# Which of the crystals that contain tantalum has the wanted density of states near the Fermi level?

Here we search among 11 crystals that contain tantalum for one with a density of states near the Fermi level of 0.24 states/eV per atom, within 0.02 states/eV per atom. Each candidate is calculated in turn with LDA in Quantum ESPRESSO 7.5. For each candidate, the mean nearest-neighbour distance is available from previous calculations and is listed below.

| candidate | structure | mean nearest-neighbour distance (Å) |
|---|---|---|
| TiTaGe2 | Pmmm | 2.729 |
| TaRu3 | Cu3Au type | 2.707 |
| Ta2W3C2N3 | Pm | 2.177 |
| TaRh | P4/mmm | 2.752 |
| TaNbSi | P3m1 | 2.522 |
| TaSi | I-4m2 | 2.499 |
| TaAl3 | I4/mmm | 2.683 |
| Ta2NbCN2 | Amm2 | 2.078 |
| TaS2 | R3m | 2.444 |
| TaNbC2 | P-6m2 | 2.206 |
| TaMo2 | P-3m1 | 2.713 |

To choose the next candidate, we rely on a trend seen in earlier results for crystals that contain tantalum: a larger mean nearest-neighbour distance mostly comes with a higher density of states near the Fermi level.

Our first choice is TaRh. Its density of states near the Fermi level is 0.72 states/eV per atom.

To bring the result down, we choose TaNbC2, whose mean nearest-neighbour distance is smaller at 2.206 Å. The calculation gives 0.42 states/eV per atom.

The result is above the target, so we pick a crystal with a smaller mean nearest-neighbour distance. Ta2NbCN2, at 2.078 Å, gives 0.23 states/eV per atom.

Ta2NbCN2 meets the target with 0.23 states/eV per atom, after three runs.